Adjusting biaxial strain in the (001) plane to reach a target maximum atomic spin moment in Sr2HfMnO6 (P4/mmm)

For Sr2HfMnO6 (P4/mmm), the biaxial strain in the (001) plane is varied until the maximum atomic spin moment comes to 2.798 μB within 0.010 μB, with each run calculated by RPBE in SIESTA 5.4.2. As input, the calculations used structures previously relaxed with PBEsol. For now, the runs are limited to the settings -2.4, -1.2, 0, +1.2 and +2.4 %.

The search begins at −2.4 %, which gives 2.683 μB.

Too low at the extreme setting means the remaining settings are all on one side. The next run uses 0 % and returns 2.736 μB.

From the last two runs, a straight line puts the target at about +2.8 %. Closest to that is +2.4 %, with a result of 2.829 μB.

Following a linear estimate from the last two results, the target lies near +1.6 %, so the next run is at +1.2 %. It gives 2.776 μB.

The search ends without a setting that meets the tolerance. Results for the neighbouring settings +1.2 % and +2.4 % bracket 2.798 μB, yet both miss it. Closest is +1.2 %, with 2.776 μB, and linear interpolation places the target near +1.7 %.